The aim is to find, among 10 crystals that contain selenium, one with a bulk modulus of 48 GPa (tolerance 1 GPa). Candidates are calculated one by one using PET-MAD-S 1.6 in UPET.

Earlier calculations give the following values of volume per atom for the candidates:

```
candidate,structure,volume per atom (Å³)
HfSn3TeSe2S5,P1,25.6
Pd4Sb4Te3Se,R3,23.6
MgHg7Se2S6,P3m1,26.6
SrSnSe2,Fd-3m,29.4
Al2CuAgSe4,I-4,23.1
Zn4AlGaAg2Se8,Amm2,23.7
V2SeS,Imm2,14.4
HgPbSe2,P4/mmm,26.8
ZnCd5TeSe5,Cm,28.7
Hg4SeS3,Pmm2,27.0
```

The choice was guided by earlier results for crystals that contain selenium: where the volume per atom is larger, the bulk modulus is mostly lower.

A first calculation for HgPbSe2 returns 52 GPa. As the result exceeds the target, the next candidate has a larger volume per atom. Hg4SeS3 (27.0 Å³) yields 52 GPa. The value is above the target, so ZnCd5TeSe5 is chosen for its larger volume per atom of 28.7 Å³. Its result is 47 GPa. The search ends with this crystal, whose result is within the tolerance.